**The minimum direct gap of crystals of space group P-43m that contain nitrogen and the choice of one crystal to match a target**

The target was a minimum direct gap of 5.0 eV, with a tolerance of 0.1 eV, and the candidates were 9 crystals of space group P-43m that contain nitrogen. Each run used HSE06@PBE in GPAW and covered a single candidate. The structures used here had first been relaxed with a different method, PBE.

For every candidate, the mean atomic mass had been known beforehand. The table below gave it.

```
candidate  mean atomic mass (u)
B4P3N                        19
Al4P3N                       27
Al3BN4                       18
Y3AlN4                       44
AlB3N4                       14
Y3SiBrN4                     48
GaAl3N4                      26
Ga3AlN4                      37
AlIn3N4                      53
```

Among crystals of space group P-43m that contain nitrogen, earlier results showed that the minimum direct gap was mostly smaller where the mean atomic mass was higher. The search followed this trend.

The first candidate was Ga3AlN4, whose minimum direct gap came out as 3.4 eV. The value lay below the target, so the search moved to a lower mean atomic mass. For B4P3N, with 19 u, the calculation gave 1.4 eV. For B4P3N, the result went the wrong way despite the rule of thumb. Clearly mean atomic mass was not all that mattered, and the search continued. Since the value was below the target, the search moved to a lower mean atomic mass with AlB3N4, at 14 u, which gave 5.0 eV. With the value inside the tolerance around the target of 5.0 eV, this crystal was the answer, found after three runs.